# Tuning the minimum direct gap of Cs2TiGe3O9 (P6_3/m) by biaxial strain in the (0001) plane

This search looks for the biaxial strain in the (0001) plane that brings the minimum direct gap of Cs2TiGe3O9 (P6_3/m) to 3.137 eV. A deviation of up to 0.005 eV is accepted. All runs use PBE in Quantum ESPRESSO. Calculations could be carried out at -1.5, -0.75, 0, +0.75 and +1.5 % and at no other settings.

The first run, at 0 %, gives 3.096 eV. The target is higher than this. A second point at -1.5 % is taken to find the direction. It returns 3.147 eV.

The runs at -1.5 % and 0 % lie on opposite sides of the target. The next setting, -0.75 %, lies between them. It yields 3.123 eV. No setting meets the target of 3.137 eV. The neighbouring settings -1.5 % and -0.75 % give results on either side of it, but neither lies within the tolerance. The closer of the two is -1.5 %, with 3.147 eV. A straight line between the two results reaches the target at about -1.19 %.